The density of Cd2SiGeP4 (I-4) as a function of share of P replaced by As

The goal is a density of 5.31 g/cm³ for Cd2SiGeP4 (I-4), within 0.05 g/cm³. We vary the share of P replaced by As and calculate with PBEsol in the unnamed plane-wave code. Calculations are available only at 0, 25, 50, 75 and 100 %.

The first run, at 0 %, gives 4.34 g/cm³.

The search began at an end of the available settings. That result falls short of the target. The next candidate is 50 %, on the only side left. It yields 4.88 g/cm³.

A straight line through the last two points meets the target near 90 %. We take 100 %, the nearest setting, which gives 5.34 g/cm³.

This value is close enough to 5.31 g/cm³. The search is complete after three runs.